Finding the number of layers that gives MgCl2 (CdI2 type) a chosen band gap

We ask at which number of layers the band gap of MgCl2 (CdI2 type) reaches 5.818 eV, within 0.020 eV, and answer with PBE+D3(BJ) calculations in GPAW. The answer has to come from a fixed set of settings, because runs are possible only at 1, 2, 3 and 4 layers.

The first run, at 1 layer, gives 6.093 eV. Our first choice is the setting at one end of the range, and the result is too high. Only one side is left to search. We continue with 3 layers, which gives 5.812 eV. We are now within the tolerance, so no further run is needed. The search takes two runs in total.